A target Young's modulus among crystals that contain zirconium

Among 9 crystals that contain zirconium, we look for one with a Young's modulus of 53 GPa ± 10 GPa. Candidates are calculated one by one with PET-OMat-S in UPET.

Earlier calculations give the formation energy of each candidate:

\begin{tabular}{lr}
\hline
candidate & formation energy (eV/atom) \\
\hline
Zr3Hf3N8 (R-3m) & -1.675 \\
ZrZnCu2Se4 (Aem2) & -0.576 \\
Zr5Hf2N7 (C2/m) & -1.821 \\
ZrHfN2 (Fdd2) & -1.774 \\
ZrNb4N5 (R-3m) & -1.092 \\
ZrTi3Nb2N6 (P3m1) & -1.482 \\
BaLu2Zr (P-6m2) & 0.245 \\
ZrTiIrMo (F-43m) & -0.541 \\
ZrHf3N4 (Pm-3m) & -1.807 \\
\hline
\end{tabular}

Since earlier results for crystals that contain zirconium mostly pair a higher formation energy with a lower Young's modulus, the search is guided by the formation energy.

For ZrZnCu2Se4, the first candidate, the Young's modulus is 34 GPa. Too low, so next a crystal with a lower formation energy: ZrTi3Nb2N6, at -1.482 eV/atom. It gives 333 GPa. The value exceeds the target, so the choice moves to a higher formation energy. ZrNb4N5 (-1.092 eV/atom) gives 232 GPa. All three runs are done, and none gives the wanted crystal. By the search rule and the results, its formation energy should be between -1.092 eV/atom and -0.576 eV/atom, but no untried candidate falls there. The closest result was 34 GPa, for ZrZnCu2Se4.